At what share of Ag replaced by Co does Ag (fcc) have a volume per atom of 10.3 Å³, within 0.3 Å³? This is determined by calculation, using PBEsol in VASP. Runs are limited to 0, 25, 50, 75 and 100 %, and no intermediate settings are available.

The initial run was made at 0 % and gave 16.6 Å³. Because the first setting was at the edge of the range and its value was too high, the remaining settings all lie in one direction. 25 % follows and returns 15.3 Å³. Still short of the target, though moving towards it. At 50 %, further on, the result is 13.6 Å³. On a linear estimate the target lies at roughly 99 %, so the next run was at 100 %. It gives 10.4 Å³. This meets the target of 10.3 Å³ within tolerance. The search is complete after four runs.